Films that contain sodium: identification of a crystal with a specified electron affinity

One candidate at a time, LDA calculations in SIESTA are used to find which of 15 films that contain sodium reaches an electron affinity of 2.353 eV, to within 0.100 eV. Relaxation of the structures had been done with PBEsol in advance. From earlier calculations, the band gap is available for every candidate. These values are tabulated below.

| candidate | crystal structure | film | band gap (eV) |
|---|---|---|---|
| NaBH4(001) | P4_2/nmc | 5.8 Å | 6.130 |
| CsNa3O2(100) | C2/m | 20.1 Å | 1.296 |
| NaLi2H3(10-10) | P-3m1 | 7.9 Å | 2.318 |
| NaLiSb2Se4(010) | Cm | 11.5 Å | 0.439 |
| NaLiS2(010) | C2/m | 11.4 Å | 0.953 |
| Na2CdSnTe4(100) | I-42m | 12.3 Å | 0.717 |
| Na3LiS4(11-20) | P-6m2 | 10.8 Å | 0.999 |
| NaSi2N3(110) | Cmc2_1 | 14.3 Å | 3.361 |
| NaLi5P2(11-20) | P3m1 | 6.5 Å | 0.926 |
| K3Na2Cl5(100) | Immm | 8.3 Å | 4.293 |
| K4NaCl5(010) | Immm | 12.3 Å | 4.982 |
| NaNbO3(11-20) | R3c | 11.0 Å | 2.426 |
| NaAgBrCl(11-20) | R3m | 4.1 Å | 2.817 |
| NaPN2(110) | I-42d | 8.8 Å | 2.852 |
| Na2SO4(010) | Fddd | 9.8 Å | 4.370 |

Among films that contain sodium, earlier results indicate that a larger band gap mostly goes with a smaller electron affinity. The choice of candidates was guided by this.

First run, K4NaCl5(010): electron affinity 1.260 eV. Below target, hence a candidate with a smaller band gap: NaSi2N3(110) (band gap 3.361 eV) gives 1.193 eV. NaSi2N3(110) does not follow the rule of thumb: its result moved away from the target. Factors besides the band gap matter. Search continued. To raise the value, NaLi2H3(10-10) is calculated (band gap 2.318 eV, smaller): 1.214 eV. To raise the value, NaLi5P2(11-20) is calculated (band gap 0.926 eV, smaller): 2.287 eV. The crystal sought is therefore this one. No further candidates were examined.